Which of 9 crystals of space group R3 has a band gap of 1.16 eV, within 0.10 eV? Candidates are calculated one at a time with LDA in CP2K. Before these calculations, all crystal structures had been relaxed with r2SCAN. Already available for every candidate is the mean atomic mass, listed here.

```
candidate  mean atomic mass (u)
CsCdAs3O6                    51
AlB5N6                       14
Al3GaO6                      25
MgZnSn2O6                    42
CsHgAs3O6                    59
ZnCuSn2O6                    46
LaFeBi2O6                    71
CsZnAs3O6                    47
NaTi2BiO6                    42
```

Previous data on crystals of space group R3 link a higher mean atomic mass to a smaller band gap in most cases, and that steers which candidate comes next. For CsHgAs3O6, the first candidate, the calculated band gap is 1.45 eV. The result lies above the target, so the search moves to a higher mean atomic mass. LaFeBi2O6, at 71 u, gives 1.15 eV. This is the crystal we were looking for, so the search stops here.